# Choice of biaxial strain in its plane for a required electron affinity in BiSbSe3 (single layer)

The electron affinity of BiSbSe3 (single layer) depends on the biaxial strain in its plane. Target: 4.91 eV, tolerance 0.02 eV. Each run is a PBE calculation in VASP. Runs are possible at -1.2, 0, +1.2 and +2.4 % only.

At 0 %, the first calculation gives 5.09 eV. That is too high. One run does not show which way to go, so a second run is made at +2.4 %. It gives 5.41 eV.

The last two points, joined by a straight line, hit the target near -1.3 %. Next run: -1.2 %. Result: 4.92 eV. That meets the target of 4.91 eV within the tolerance. No further runs are needed.